This section describes a search among 13 crystals of space group I4_1md for a longitudinal speed of sound of 3.7 km/s, with a tolerance of 0.2 km/s. Calculations are performed with PET-OMAD-S in UPET, one candidate at a time. The following table lists the volume per atom of every candidate, as known from earlier calculations.

```
candidate  volume per atom (Å³)
CaPdTe                   24.538
WP                       14.285
TaN                      10.659
NbP                      15.572
WAs                      15.980
RuSiO4                    9.108
HfSnO4                   12.310
HfGeO4                   10.937
Al2TeS2                  24.916
SrPdTe                   26.474
TaAs                     17.081
NbN                      10.681
LaAlGe                   22.916
```

Among crystals of space group I4_1md, earlier results show that the longitudinal speed of sound is mostly lower where the volume per atom is larger. The candidates are chosen with this in mind.

The calculation of WAs is carried out first and gives 4.8 km/s.

A larger volume per atom is sought in the next candidate because the last result lies above the target. This leads to LaAlGe, with 22.916 Å³, which gives 4.7 km/s.

The last result exceeds the target. A candidate with a larger volume per atom is therefore calculated: SrPdTe (26.474 Å³), which yields 3.7 km/s.

With this result inside the tolerance, the crystal is identified as the one sought, after three runs.